For PbS (Cmcm), the aim was to find the pressure at which the mean nearest-neighbour distance reaches 2.7031 Å, to within 0.0020 Å. The calculations were made with rev-vdW-DF2 in VASP 6.6.1. As it stands, we can compute results at 0, 2, 4, 6 and 8 GPa and at no other settings.

The calculation at 0 GPa, the first of the series, gave 2.7120 Å. With the result too high, I relied on the fact that pressure usually brings the atoms closer together. That points towards 2 GPa, which gave 2.7041 Å. With this result the target is met within the tolerance, after two runs.